**Crystals of four elements selected by their volume per atom**

Among 10 crystals of four elements, we search for one whose volume per atom equals 12.5 Å³ to within 0.2 Å³. Each candidate is calculated in turn with r2SCAN+rVV10 in the unnamed code. The table below lists the mean atomic mass of each candidate, which is already known.

| candidate | structure | mean atomic mass (u) |
|---|---|---|
| Ti2Nb2CN3 | P4mm | 41.9 |
| SrCu4PbO4 | I-4m2 | 61.3 |
| Ba2NbAlO6 | Fm-3m | 49.1 |
| GaInCu2O4 | P-3m1 | 47.0 |
| ScZnAlO4 | Imma | 28.8 |
| TaAlPb2O6 | Amm2 | 71.8 |
| SrBiSbO6 | P312 | 57.2 |
| CaHf2PbO6 | P4/mmm | 70.0 |
| Sr2NbBiO6 | Pmm2 | 57.3 |
| Ta2Mo2Te7Se | Pm | 127.2 |

Among crystals of four elements, a higher mean atomic mass has mostly gone together with a larger volume per atom in earlier results, and the search makes use of this.

1. The search starts with GaInCu2O4, whose volume per atom is found to be 12.1 Å³.
2. Since the value is too low, we move to a crystal with a higher mean atomic mass, namely SrBiSbO6 at 57.2 u. Its result is 15.1 Å³.
3. A straight line through the last two results puts the target at a mean atomic mass of about 48.4 u. Among the remaining candidates, Ba2NbAlO6 comes nearest, at 49.1 u, and it gives 12.6 Å³.

Since this result falls within the tolerance, this is the crystal that was sought, found after three runs.